Tuning the in-plane stress of NaPO3 (R-3c) by biaxial strain in the (0001) plane

We search for the biaxial strain in the (0001) plane that brings the in-plane stress of NaPO3 (R-3c) to −3.08 GPa, with a tolerance of 0.30 GPa. Each run uses r2SCAN in VASP. The calculations can be set up for the following settings and no others: -3, -1.5, +1.5 and +3 %.

The search begins at +3 %, with a result of 2.47 GPa. So far the result is too high. We know that more stretching needs more tensile stress. This points to +1.5 % as the next setting, which gives 1.31 GPa.

A straight line through the last two points hits the target at about −4.2 %. At −3 %, the closest available, we obtain −2.98 GPa. This meets the target of −3.08 GPa within the tolerance, and the search stops.